Screening of crystals that contain aluminium for a chosen formation energy

This search looks through 14 crystals that contain aluminium for a formation energy of −1.2527 eV/atom, within 0.1000 eV/atom. I ran LDA calculations in VASP 6.6.1 for one candidate after another.

I start from the mean nearest-neighbour distance of the candidates, which earlier calculations have already determined. The values are listed below.

```
candidate	mean nearest-neighbour distance (Å)
AlBiO3 (cubic perovskite)	2.017
Al3Sb3As5P (P3m1)	2.512
ScAlN2 (Pmmn)	2.060
LaAl2BiO6 (P4/mmm)	2.019
LaLuAl2O6 (R32)	1.956
Ta4Al11Ni (C222)	2.627
Al5InSb6 (P31m)	2.661
AlGa2InSb4 (Cm)	2.649
AlInSbP (Cm)	2.476
TiAl3 (I4/mmm)	2.676
TiAlWC (P-6m2)	2.254
SrAlGeH (P3m1)	2.110
Al2In2As3P (Pm)	2.449
BaSr2Al3Si3H3 (R3)	2.112
```

I guide the choice by a trend seen in earlier results for crystals that contain aluminium: those with a larger mean nearest-neighbour distance mostly have a higher formation energy.

I began with Al5InSb6, whose formation energy I calculated as −0.1228 eV/atom.

The result is above the target. Next came TiAlWC, with a smaller mean nearest-neighbour distance of 2.254 Å, which gave −0.4195 eV/atom.

To bring the value down, I picked AlBiO3, with a smaller mean nearest-neighbour distance (2.017 Å), and got −2.4591 eV/atom.

From a straight line through the last two results, the target lies at a mean nearest-neighbour distance of about 2.157 Å. The run for BaSr2Al3Si3H3, the nearest remaining candidate at 2.112 Å, gave −0.5390 eV/atom.

By a linear estimate from the last two results, the target corresponds to a mean nearest-neighbour distance near 2.077 Å. The closest candidate left is ScAlN2, at 2.060 Å. It gave −1.8874 eV/atom.

Since the value falls short of the target, I took SrAlGeH, whose mean nearest-neighbour distance is larger at 2.110 Å. The result was −0.6160 eV/atom.

The search closes without a match. Judging by the guiding rule and what I have computed so far, the mean nearest-neighbour distance of the wanted crystal should be between 2.060 Å and 2.110 Å. Among the candidates I have not yet tried, none lies in this window. The nearest value I obtained was ScAlN2's, at −1.8874 eV/atom.